### Searching films with (110) faces for a target ionisation energy

Which of 12 films with (110) faces has an ionisation energy of 5.66 eV, within 0.08 eV? We calculate the ionisation energy for one candidate at a time, with LDA in CP2K 2026.2. All structures are first relaxed with PBE. Only then do we compute the values.

We already know the band gap of every candidate from earlier calculations. Here they are.

| candidate | crystal structure | film | band gap (eV) |
|---|---|---|---|
| ZrGeTe4(110) | Cmc2_1 | 7.7 Å | 0.391 |
| SnSiO4(110) | I4_1/amd | 4.6 Å | 1.517 |
| ScN(110) | rock salt | 9.6 Å | 0.375 |
| InP(110) | – | 8 Å, P at the surface | 1.099 |
| Cs2HgO2(110) | I4/mmm | 6.4 Å | 1.967 |
| GaAs(110) | zinc blende | 18.3 Å | 0.492 |
| SiC(110) | zinc blende | 4.6 Å, H-capped | 2.670 |
| MgZnTe2(110) | Pmc2_1 | 7.8 Å | 2.017 |
| Sc2AlN3(110) | I4/mmm | 11.0 Å | 0.600 |
| ScAl2GaN4(110) | P4mm | 10.7 Å | 0.909 |
| SiGe(110) | zinc blende | 15.9 Å, H-capped | 0.903 |
| LaOF(110) | half-Heusler | 4.1 Å | 4.167 |

Earlier results for films with (110) faces show that those with a larger band gap mostly have a higher ionisation energy. We use this to guide the choice.

1. Cs2HgO2(110) goes first. It gives 3.67 eV.
2. The value falls short. We choose SiC(110), whose band gap of 2.670 eV is larger. The calculation yields 5.24 eV.
3. This is too low. So we pick a crystal with a larger band gap: LaOF(110), with 4.167 eV. It gives 5.69 eV.

That matches the target of 5.66 eV, and we stop here after three runs.